# The maximum atomic spin moment of Co10B4TeC (I422) as a function of biaxial strain in the (001) plane

We seek the biaxial strain in the (001) plane that brings the maximum atomic spin moment of Co10B4TeC (I422) to 0.407 μB. The tolerance is 0.007 μB. Calculations use PBE in VASP 6.6.1. Calculations are available only at -3, -2, -1 and 0 %.

We start at 0 %. This gives 0.435 μB. The search began at an end of the available settings. That result exceeds the target. The next candidate is -1 %, on the only side left. It yields 0.412 μB. The tolerance is met, and the search ends here.